## Setting the electronic permittivity of CsCl (CsCl type) through the share of Cl replaced by Br

You want to know what share of Cl replaced by Br brings the electronic permittivity of CsCl (CsCl type) to 3.13, give or take 0.01. I find out with PBEsol in VASP. The available runs cover 0, 25, 50, 75 and 100 %, with nothing in between.

At 25 %, the first run comes out at 3.02.

The value lies below the target. To find the direction, I add a run at 75 %, which gives 3.13.

That result is close enough to 3.13, and the search ends after two runs.